Goal: a maximum zone-centre phonon frequency without LO shift of 856.39 cm⁻¹ (within 2.00 cm⁻¹) for KBaZrNbO6 (F-43m), to be reached by adjusting the biaxial strain in the (001) plane. All runs used PBEsol in VASP. Settings available for the runs: -0.8, 0, +0.8 and +1.6 %. Nothing in between could be run.

Run 1 was made at 0 % and gave 837.62 cm⁻¹. Since the value was too low and one run gave no direction, the next run was placed at -0.8 %. Result: 855.10 cm⁻¹. The result lay within the tolerance, so the search stopped there.